### Pressure as a handle on the maximum zone-centre phonon frequency without LO shift of CaO (rock salt)

So, for CaO (rock salt), we're looking for the pressure where the maximum zone-centre phonon frequency without LO shift comes out at 327 cm⁻¹, within 5 cm⁻¹. Each run is a PBEsol calculation in Quantum ESPRESSO. Here the choice is fixed in advance: a run is possible at 0, 5, 10, 15 and 20 GPa and at no other setting.

Our first run is at 0 GPa, and it returns 274 cm⁻¹.

Look at where we started: an end of the range, and the value was already too low. Only one direction is left, so we go to 10 GPa, which gives 327 cm⁻¹.

Close enough to 327 cm⁻¹, and the search ends after two runs.